At what pressure does Ga3InSe2S2 (P3m1) have a change in volume per atom of -2.79 %, within 0.30 %? PBE+D3(BJ) runs in GPAW 26.7.0 are used to find out. The available settings are 1, 2, 3 and 4 GPa, and nothing in between can be run.

Starting at 3 GPa yields -7.16 %.

The value falls short of the target. To find the direction, a second run is made at 4 GPa. Result: -8.84 %.

The last two results, joined by a straight line, point to about 0.4 GPa. At 1 GPa, the closest setting, the value is -2.95 %.

Close enough to -2.79 %. The search stops after three runs.

Listed here in chronological order are all the runs just described.

| pressure (GPa) | change in volume (%) |
|---|---|
| 3 | -7.16 |
| 4 | -8.84 |
| 1 | -2.95 |